For CrSe2 (P6_3/mmc), the biaxial strain in the (0001) plane giving a band gap of 0.363 eV, with a tolerance of 0.020 eV, was searched for. The calculations were carried out at the rev-vdW-DF2 level using VASP 6.6.1. Runs are available at -2, -1, 0, +1 and +2 % only.

The starting point was 0 %, for which 0.543 eV was found. With the value above the target and only one run available, a second point was required. At +1 %, 0.425 eV was obtained. The direction of the last step was correct, but a larger change was required. At +2 %, 0.316 eV was obtained. The search is ended without a suitable setting. For the neighbouring settings +1 % and +2 %, results on either side of 0.363 eV were obtained, and neither lies within the tolerance. The nearest result, 0.316 eV, was given by +2 %. Linear interpolation between the two places the target at about +1.6 %.